### Matching a wanted electron affinity within films that contain oxygen

This search runs through 10 films that contain oxygen one by one. It stops at an electron affinity of 2.801 eV, within 0.200 eV. All calculations use r2SCAN+rVV10 in VASP 6.6.1. The structures were relaxed beforehand with r2SCAN. Known values of the band gap, from earlier calculations, are as follows:

| candidate | crystal structure | film | band gap (eV) |
|---|---|---|---|
| Ta2O5(010) | Pmmn | 19.5 Å | 1.4 |
| FeHO2(100) | Pmn2_1 | 8.3 Å | 0.6 |
| HfMoN2O2(001) | C2/m | 13.0 Å | 1.5 |
| CaMoO4(001) | I4_1/a | 5.7 Å | 4.0 |
| LaOF(0001) | R-3m | 20.1 Å | 4.5 |
| MgSiO3(001) | C2/c | 9.8 Å | 3.7 |
| MgHf2O5(001) | Cmcm | 15.5 Å | 4.2 |
| NbVO5(010) | Cm | 9.2 Å | 2.1 |
| ZrSiO4(110) | I4_1/amd | 9.4 Å | 4.7 |
| ScAl2GaO6(10-10) | P-3m1 | 10.9 Å | 3.0 |

For films that contain oxygen, band gap and electron affinity tend to move in opposite directions. Earlier results show a larger band gap mostly paired with a smaller electron affinity. This steers the choice. The search starts with ScAl2GaO6(10-10). The result is 3.300 eV. That is too high. The next candidate has a larger band gap: MgSiO3(001), at 3.7 eV. It gives 2.743 eV. This crystal fits the requirement. No further candidates are needed.